Looking for the pressure that gives MgZnO2 (P3m1) the wanted mean nearest-neighbour distance

This search looks for the pressure that brings the mean nearest-neighbour distance of MgZnO2 (P3m1) to 1.974 Å (tolerance 0.002 Å). Calculations use PBE in SIESTA. The available settings are limited to 0, 2.5, 5 and 10 GPa, and the answer must be sought among these.

We started at 0 GPa and got 1.998 Å.

With the value too high and knowing that pressure usually brings the atoms closer together, we step over to 5 GPa. That run gives 1.974 Å. This falls within the tolerance of the target, and the search ends after two runs.